### Which share of Pd replaced by Pt gives Pd2SiGe (Pmn2_1) the density we want?

Calculations with PBEsol, run in VASP, are used here to find the share of Pd replaced by Pt that brings the density of Pd2SiGe (Pmn2_1) to 10.12 g/cm³ within 0.20 g/cm³. The calculations can only be run at a fixed set of settings: 0, 25, 50, 75 and 100 %.

A first calculation is made at 25 %. It returns 9.73 g/cm³. The value is below the target. With a single point the direction is unclear, so the next run is at 75 %, giving 11.99 g/cm³. The target lies between the results at 25 % and 75 %, so the next run is at 50 %, between the two. It gives 10.85 g/cm³. Here the search comes up empty. Results for the neighbouring settings 25 % and 50 % enclose the target of 10.12 g/cm³, but both miss the tolerance. Closest is 25 %, at 9.73 g/cm³, and a straight line between the two results meets the target near 34 %.